The task is to find the strain along [001] under uniaxial stress at which the mean nearest-neighbour distance of Ba2ZrSnO6 (P4/mmm) reaches 2.2271 Å, within 0.0010 Å. This is determined by calculations with PBEsol in VASP. Settings other than -3, -2, -1 and 0 % cannot be run.

Run 1 at −1 % gives 2.2349 Å. Given that the present value is too high and that stretching a crystal usually moves its atoms apart, the appropriate next setting is −2 %. It gives 2.2265 Å. The deviation from the target is within the tolerance, which ends the search.